Here is a search problem. For TiH2 (I4/mmm), at which pressure does the transverse speed of sound come to 2.64 km/s within 0.03 km/s? The runs use PET-OMAD-S in UPET 0.3.1. The available settings are limited to 0, 3, 6, 9 and 12 GPa.

At 12 GPa, the first calculation gives 2.82 km/s. We began at one end of the range and got a value above the target. The search can only continue in one direction now. Trying 9 GPa gives 2.65 km/s. That is close enough to the target of 2.64 km/s, and we can stop.